Which of 10 crystals of two elements has a maximum zone-centre phonon frequency without LO shift of 145.73 cm⁻¹, within 20.00 cm⁻¹? We calculate the maximum zone-centre phonon frequency without LO shift with PBE in GPAW, one candidate at a time. The table below lists the volume per atom of each candidate, taken from earlier calculations.

```
candidate	structure	volume per atom (Å³)
Ni3Si	Cu3Au type	10.79
TaIr3	Cu3Au type	15.06
Co4N	Pm-3m	10.40
TiO2	fluorite	9.42
CuI	wurtzite	28.52
NbN	WC type	10.87
NaGe2	CdI2 type	24.40
PdIr2	I4/mmm	14.74
CrH2	fluorite	5.78
MnAu2	I4/mmm	17.04
```

A useful pattern from earlier results: among crystals of two elements, a larger volume per atom mostly comes with a lower maximum zone-centre phonon frequency without LO shift. We will use this as a guide.

Starting with CrH2, we get a maximum zone-centre phonon frequency without LO shift of 1356.62 cm⁻¹.

Too high. The next candidate should have a larger volume per atom, so we take NaGe2, at 24.40 Å³, and get 243.50 cm⁻¹.

A linear estimate from the last two results suggests a volume per atom of about 26.04 Å³. Among the crystals still left, CuI is nearest, at 28.52 Å³. Its result is 136.98 cm⁻¹.

This lies within the tolerance, so the search ends with this crystal.